Searching crystals of space group R-3m that contain oxygen for a wanted volume per atom

The task was to find a crystal with a volume per atom of 13.15 Å³, within 0.30 Å³, among 15 crystals of space group R-3m that contain oxygen. Calculations used r2SCAN in VASP, one crystal after another. The table below lists the known mean atomic mass of each candidate.

\begin{tabular}{lr}
\hline
candidate & mean atomic mass (u) \\
\hline
CoNiO2 & 37.41 \\
MnPtO2 & 70.50 \\
Mg2Sc3AlO8 & 24.18 \\
NaAg7O4 & 70.17 \\
RbKSn2O3 & 58.57 \\
Mg2GaIn3O8 & 42.20 \\
Mg3Hg2O5 & 55.41 \\
GaHO2 & 25.68 \\
Zn2Al3InO8 & 32.47 \\
YOF & 41.30 \\
ZnPtO2 & 73.11 \\
AgAuO2 & 84.21 \\
Sc4Cu3AgO8 & 37.90 \\
Co3CuPd4O8 & 49.63 \\
Na2Sn2O3 & 47.34 \\
\hline
\end{tabular}

We relied on a trend seen in crystals of space group R-3m that contain oxygen. Where the mean atomic mass was higher, the volume per atom was mostly larger too. The next candidate was picked on that basis.

RbKSn2O3 was calculated first. The volume per atom was 22.40 Å³. This was too high. We picked Mg2Sc3AlO8, with a lower mean atomic mass of 24.18 u. The result was 11.36 Å³. A linear estimate placed the target at a mean atomic mass of about 29.76 u. Among the remaining crystals, Zn2Al3InO8 was closest at 32.47 u. It came out at 10.24 Å³. Zn2Al3InO8 moved the result away from the target, contrary to the rule. Other things besides mean atomic mass mattered. The search went on. To bring the value up, Na2Sn2O3 is calculated next, with a higher mean atomic mass of 47.34 u. It yields 17.96 Å³. From the last two results, a straight line pointed to a mean atomic mass near 38.08 u. We took Sc4Cu3AgO8, whose mean atomic mass was 37.90 u. It gave 13.10 Å³. The crystal matched the target. We stopped here.